The goal is to find, among 14 crystals that contain silicon, one with a density of 5.928 g/cm³ ± 0.300 g/cm³. Each candidate is calculated with SevenNet-l3i5 in SevenNet. The candidates and their known mean atomic masses are listed here.

| candidate | structure | mean atomic mass (u) |
|---|---|---|
| SiGe3S8 | C2 | 41.9 |
| CoCuSi2As2 | R3m | 54.7 |
| Zn3Si2GeP6 | P31m | 42.6 |
| SiSn3O8 | C2 | 42.7 |
| SiGe9 | Imm2 | 68.2 |
| Ni6Ir2Si7Ge | Pm | 62.9 |
| SiO2 | P6_222 | 20.0 |
| TiCo2IrSi4 | Pm | 58.8 |
| Y4SiO8 | C2/m | 39.4 |
| HfSi5Ge6 | Cm | 62.9 |
| CoPdPt2Si4 | Pm | 83.5 |
| AuPtSi2 | P2_1/m | 112.1 |
| TiCoSi3Ge | C2 | 43.9 |
| BeCo2Si | Heusler | 38.7 |

For crystals that contain silicon, earlier results link a higher mean atomic mass to a higher density in most cases. This trend guides which candidate is tried next.

Starting with Ni6Ir2Si7Ge, we obtain a density of 8.037 g/cm³. Too high. The next candidate, TiCoSi3Ge, has a lower mean atomic mass of 43.9 u and gives 5.375 g/cm³. The result is below the target. We move to a higher mean atomic mass and try CoCuSi2As2 (54.7 u), which gives 5.982 g/cm³. With this result, the sought crystal is found and the search is complete.